Finding the strain along [110] under uniaxial stress at which Ba2ZrTiO6 (P4/mmm) reaches a given volume per atom

Here it is shown how the strain along [110] under uniaxial stress can be found at which the volume per atom of Ba2ZrTiO6 (P4/mmm) equals 13.896 Å³ to within 0.010 Å³. Each run is a calculation with rigid-ion Morse in LAMMPS. It should be kept in mind that runs are possible at -1.5, -0.75, 0, +0.75 and +1.5 % and at no other settings.

The search is started at +1.5 %, where 13.954 Å³ is obtained. The result obtained so far is too high. This can be corrected by using the fact that stretching a crystal usually gives it more volume. On that basis 0 % is chosen, giving 13.852 Å³.

If a straight line is drawn through the last two results, the target is reached at about +0.65 %. The run is made at the nearest available setting, +0.75 %, and gives 13.903 Å³. The difference from the target, 13.896 Å³, is now within the tolerance, so the search can be ended.